## Finding the biaxial strain in the (100) plane that gives Cu3Pt (C2/m) the wanted volume per atom

The target was a volume per atom of 12.397 Å³ for Cu3Pt (C2/m), with a tolerance of 0.020 Å³, and the setting to find was the biaxial strain in the (100) plane. All runs used r2SCAN in VASP 6.6.1. Only the settings -2.25, -1.5, -0.75 and 0 % were available for runs, so I could not check anything in between.

I started at 0 %, which gave 12.614 Å³.

The result so far was too high, and stretching a crystal usually gives it more volume. That pointed to -1.5 % as the next setting, which gave 12.396 Å³.

With that run inside the tolerance, the search was complete after two runs.